**Which of the crystals that contain phosphorus has the wanted density of states near the Fermi level**

Find which of 12 crystals that contain phosphorus has a density of states near the Fermi level within 0.02 states/eV per atom of 0.50 states/eV per atom. Each candidate is calculated in turn, using LDA in VASP. Before these calculations, the structures were relaxed with PBE+D3(BJ). The mean atomic mass, already known for each candidate, is listed below.

| candidate | structure | mean atomic mass (u) |
|---|---|---|
| ZrMoPCl | Pmm2 | 63.4 |
| CoP4 | Immm | 36.6 |
| WPBr | P-6m2 | 98.2 |
| MgCuPI | R3m | 61.4 |
| WMoP2I2 | P-6m2 | 99.3 |
| TaPC2 | P3m1 | 59.0 |
| RhP4 | Immm | 45.4 |
| AlP3N4 | Imm2 | 22.0 |
| IrP4 | Immm | 63.2 |
| ZrMoPBr | Pmm2 | 74.5 |
| InPN2 | P3m1 | 43.5 |
| AlBP2 | P-3m1 | 24.9 |

Earlier results suggest that, for crystals that contain phosphorus, a higher mean atomic mass usually comes with a higher density of states near the Fermi level, so we choose accordingly.

Starting with IrP4, the calculated density of states near the Fermi level is 0.28 states/eV per atom.

Too low, so WPBr is tried next, with its higher mean atomic mass of 98.2 u. Result: 0.82 states/eV per atom.

The linear estimate for the mean atomic mass is about 77.5 u. The nearest candidate left is ZrMoPBr (74.5 u), giving 0.50 states/eV per atom.

We have found the crystal matching 0.50 states/eV per atom, after three runs.